At which pressure would the lattice parameter a of Ti2MoN3 (Immm) come to 2.9421 Å, within 0.0020 Å? This was determined by PBEsol calculations in Quantum ESPRESSO 7.5. The workflow allowed runs at 0, 3, 6 and 12 GPa and at no other settings.

A first calculation was made at 0 GPa. The result was 2.9587 Å.

At this point the result was too high. It is known that pressure usually shortens the lattice parameters. The search therefore moved to 6 GPa, which gave 2.9412 Å.

With the result within the tolerance around the target of 2.9421 Å, the search was complete after two runs.